## Finding a crystal with the right band gap among crystals of space group C2/m

Which of 14 crystals of space group C2/m has a band gap of 5.86 eV, within 0.20 eV? We calculate the band gap with HSE06@PBE in GPAW, one candidate at a time. The structures used here were relaxed beforehand with PBE+D3(BJ), another method.

Here is the mean atomic mass of each candidate, known before the search begins.

<table>
<tr><th>candidate</th><th>mean atomic mass (u)</th></tr>
<tr><td>Ga4GeSe8</td><td>75.6</td></tr>
<tr><td>Mg2BrCl3</td><td>39.1</td></tr>
<tr><td>SbSeS</td><td>77.6</td></tr>
<tr><td>HfPt2Se6</td><td>115.8</td></tr>
<tr><td>Sb2As2Te3S3</td><td>87.2</td></tr>
<tr><td>CdSiO3</td><td>37.7</td></tr>
<tr><td>ZrHf2S6</td><td>71.2</td></tr>
<tr><td>Sn3Se2S4</td><td>71.4</td></tr>
<tr><td>LiBiI4</td><td>120.6</td></tr>
<tr><td>LiAsBr4</td><td>66.9</td></tr>
<tr><td>BiSbS3</td><td>85.4</td></tr>
<tr><td>NbBiBr8</td><td>94.1</td></tr>
<tr><td>HfSn2S6</td><td>67.6</td></tr>
<tr><td>CaMgH4O4</td><td>13.2</td></tr>
</table>

For crystals of space group C2/m, earlier results suggest that a higher mean atomic mass usually goes with a smaller band gap. This helps us decide which candidate to try.

The first candidate is Sn3Se2S4, and its band gap comes out as 1.46 eV.

Too low. The next candidate should have a lower mean atomic mass, so we take CaMgH4O4, at 13.2 u, and get 5.91 eV.

This crystal matches the target closely enough, and the search is complete.